Among 11 crystals of space group I-4m2 that contain selenium, we seek one whose formation energy is −0.6161 eV/atom within 0.0200 eV/atom, calculating candidates one by one with LDA in VASP. The table below lists the mean nearest-neighbour distance of every candidate, taken from earlier calculations.

```
candidate,mean nearest-neighbour distance (Å)
Zn3Te2Se,2.521
GeBi2Te2Se2,2.861
RbZn2AsSe,2.534
GeSb2Te2Se2,2.827
Zn4CdSe5,2.438
RbHg2AsSe,2.730
Cd4HgSeS4,2.516
RbCd2AsSe,2.705
Mg2CdHg2Se5,2.583
Cd3Te2Se,2.704
SnPbTeSe,3.042
```

Among crystals of space group I-4m2 that contain selenium, a larger mean nearest-neighbour distance mostly goes with a higher formation energy, according to earlier results. The search uses this trend to pick the next candidate. Calculation starts with Cd3Te2Se, whose formation energy comes out at −0.4064 eV/atom. A value that is too high calls for a smaller mean nearest-neighbour distance, so Cd4HgSeS4, whose mean nearest-neighbour distance is 2.516 Å, is calculated next, giving −0.5573 eV/atom. From a linear estimate, the target should correspond to a mean nearest-neighbour distance of about 2.443 Å. Next is Zn4CdSe5, whose mean nearest-neighbour distance of 2.438 Å is nearest to that, giving −0.6286 eV/atom. With this result the crystal sought is found, and no further candidates are examined.